Selection of a crystal with a given formation energy from crystals that contain molybdenum

Which of 12 crystals that contain molybdenum has a formation energy of −1.28 eV/atom, within 0.08 eV/atom? The formation energy is calculated with PBEsol in VASP, one candidate at a time.

For each candidate, the mean nearest-neighbour distance from earlier calculations is given in the table below.

| candidate | mean nearest-neighbour distance (Å) |
|---|---|
| Ti2NbMoO8 (C222) | 1.9708 |
| LiMoS2 (R-3m) | 2.4675 |
| MoSnO5 (Pmn2_1) | 1.8708 |
| TaW2Mo3 (Pm) | 2.7071 |
| Ni2MoSi3 (R3m) | 2.3179 |
| Cr2MoO9 (P-3m1) | 1.8019 |
| YTaW3Mo (R3m) | 2.8244 |
| TaMo (CsCl type) | 2.7677 |
| MoGe2 (Pnma) | 2.5778 |
| Hg6Mo (Fm-3m) | 2.9954 |
| Ti2MoCN2 (I4/mmm) | 2.1101 |
| RuMo (Amm2) | 2.6674 |

For crystals that contain molybdenum, a higher formation energy has mostly been found together with a larger mean nearest-neighbour distance in earlier results, and candidates are chosen on this basis.

The first crystal calculated is RuMo, with a formation energy of 0.17 eV/atom. As the value lies above the target, Ti2NbMoO8 is selected, having a smaller mean nearest-neighbour distance of 1.9708 Å. It gives −2.67 eV/atom. A straight line through the last two results puts the target at a mean nearest-neighbour distance of about 2.3117 Å. Of the candidates left, Ni2MoSi3 comes nearest, at 2.3179 Å. It gives −0.31 eV/atom. A straight line through the last two results puts the target at a mean nearest-neighbour distance of about 2.1752 Å. Of the remaining candidates, Ti2MoCN2 comes nearest (2.1101 Å) and gives −1.25 eV/atom. The search is ended here, since this crystal is the one sought. It was found after four runs.